**Finding the pressure that gives CoNiAsP (Pmm2) a target density**

Question: at which pressure does the density of CoNiAsP (Pmm2) come to 7.16 g/cm³, within 0.03 g/cm³? I answer it with PET-OMat-S calculations in UPET 0.3.1. The available settings are 0, 4, 8 and 16 GPa, and nothing in between.

Starting point 0 GPa. Result: 7.07 g/cm³.

So far the result is too low. I know that pressure raises the density. That points to 4 GPa, and there I got 7.23 g/cm³. I found no setting within the tolerance. Between the neighbours 0 GPa and 4 GPa the result passes 7.16 g/cm³, at about 2.2 GPa if I draw a straight line. The nearer of the two is 4 GPa, with 7.23 g/cm³.